**Finding the strain along [0001] under uniaxial stress that gives ThAl2 (P6/mmm) a chosen maximum zone-centre phonon frequency without LO shift**

The maximum zone-centre phonon frequency without LO shift of ThAl2 (P6/mmm) is to reach 388.0 cm⁻¹ within 0.5 cm⁻¹. The strain along [0001] under uniaxial stress needed is found by calculations with MACE-MPA-0 in MACE 0.3.16. Only the settings -1.2, 0, +1.2 and +2.4 % are available for runs.

Run 1 at 0 %: 382.3 cm⁻¹. The value is too low, and the direction is not yet known. A second run at −1.2 % gives 379.1 cm⁻¹. A straight line through the last two runs reaches the target at about +2.1 %. The nearest available setting, +2.4 %, gives 388.2 cm⁻¹. The search is complete after three runs, as this result lies within tolerance.